The question here is which of 13 crystals that contain lithium has a density of 3.1 g/cm³, within 0.2 g/cm³, with the density calculated for one candidate at a time at the PBE level in VASP.

The mean atomic mass of every candidate is already known and is listed in the following table.

```
candidate	mean atomic mass (u)
Li3Ti (Cu3Au type)	17.2
CsLiIr (P4/nmm)	110.7
LiAl7 (F-43m)	24.5
Li3SiS6 (Fm-3m)	24.1
Li4ZrO3 (F-43m)	20.9
Li5Ti3 (Im-3m)	22.3
LiF (Pc)	13.0
LiCl (C2)	21.2
LiTa2O5 (P-62m)	56.1
LiTmH4 (Cmmm)	30.0
Li3GeN (Pm-3m)	21.5
LiGaI2 (P4mm)	82.6
Li2GeN (Immm)	25.1
```

Earlier results for crystals that contain lithium point to a common trend: where the mean atomic mass is higher, the density is mostly higher as well. This relation guided the choice of candidates.

Beginning with LiCl, one obtains a density of 2.1 g/cm³. As the result falls short of the target, the search turns to a crystal with a higher mean atomic mass, namely Li2GeN (25.1 u), and obtains 3.1 g/cm³. As this result meets the target within the tolerance, this crystal is the one being looked for, and the search was complete after two runs.